### Density across crystals of three elements: search for a target value

This search goes through 11 crystals of three elements, calculating the density of each in turn with PBE in Quantum ESPRESSO 7.5, until one reaches 12.98 g/cm³ within 0.40 g/cm³. The table below lists the mean atomic mass of each candidate, which is already known.

| candidate | mean atomic mass (u) |
|---|---|
| Ta2CN (P-6m2) | 97.0 |
| TaNb5W6 (Cm) | 145.7 |
| TaGaO4 (Pmc2_1) | 52.4 |
| TaVN2 (P31m) | 65.0 |
| LuAlO3 (P3m1) | 50.0 |
| CaMgF4 (Cmmm) | 23.4 |
| VMoGe4 (P2_1/m) | 72.9 |
| VWGe4 (P4/mmm) | 87.6 |
| CoP2O6 (C2/c) | 24.1 |
| Cu3AgO2 (Cmce) | 55.1 |
| Ta4NbC5 (R-3m) | 87.7 |

The choice is guided by earlier results for crystals of three elements: where the mean atomic mass is higher, the density is mostly higher too.

For TaGaO4, the first candidate, the density is 6.90 g/cm³. Since the result falls short of the target, Ta2CN follows, with a higher mean atomic mass of 97.0 u, and yields 14.34 g/cm³. From the last two results, a straight line points to a mean atomic mass near 88.8 u. Running Ta4NbC5, at 87.7 u, gives 12.99 g/cm³. That matches the target of 12.98 g/cm³, so this is the crystal the search was looking for. Total: three runs.